Runs in LAMMPS 22 Jul 2025 with Tersoff are used to find the biaxial strain in the (11-20) plane at which the mean nearest-neighbour distance of Si3Ge7 (R3m) comes to 2.4058 Å, to within 0.0009 Å. No setting other than -0.5, 0, +0.5 and +1 % can be run.

At +0.5 %, the first calculation gives 2.4104 Å.
0 % is tried next because the value so far is too high and stretching a crystal usually moves its atoms apart. The result is 2.4052 Å.
That meets the target of 2.4058 Å within the tolerance, so no further runs are needed.